# Candidate selection for a required elastic constant C33 among crystals of space group P-4m2 that contain phosphorus

This memo sets out a search among 13 crystals of space group P-4m2 that contain phosphorus for an elastic constant C33 of 120.6 GPa within 5.0 GPa, calculating one candidate at a time with PET-OMat-S in UPET. The mean nearest-neighbour distance of each candidate is known from earlier calculations and is listed below.

```
candidate  mean nearest-neighbour distance (Å)
Ga2SbP                                  2.4976
Li2MnCoP2                               2.3554
B2SbP                                   2.0817
GaBP2                                   2.1217
Li2HfCoP2                               2.5267
InB3P4                                  2.0651
GaAlP2                                  2.3833
In2SbP                                  2.6845
Ti4Ni3P8                                2.3782
Li2CrCoP2                               2.3913
Al3AsP2                                 2.4066
Al2SbP                                  2.4935
Fe2PCl                                  2.2867
```

For crystals of space group P-4m2 that contain phosphorus, previous results indicate that the elastic constant C33 is mostly lower where the mean nearest-neighbour distance is larger. The choice of the next candidate follows this trend.

1. First candidate: GaBP2, giving an elastic constant C33 of 208.7 GPa.
2. Since the value is too high, the search moves to a larger mean nearest-neighbour distance and takes Al3AsP2 (2.4066 Å), which yields 116.6 GPa.

This crystal meets the requirement, and no further candidates need checking.